# Which share of Ru replaced by Rh brings the bulk modulus of Ru (fcc) to a set value

The question is which share of Ru replaced by Rh gives Ru (fcc) a bulk modulus of 344 GPa, to within 2 GPa, and it is answered by PBEsol calculations in VASP. Calculations are available only at 0, 25, 50, 75 and 100 %, so the answer has to be chosen from among these settings.

At 50 %, the first run gives a value of 323 GPa. The result falls short of the target, and one run cannot tell us which way to go. A second run at 25 % gives 334 GPa. The linear estimate from the last two runs is about 2 %, so the next run is at the nearest available setting, 0 %. It gives 344 GPa. This is within the tolerance, so the search ends here after three runs.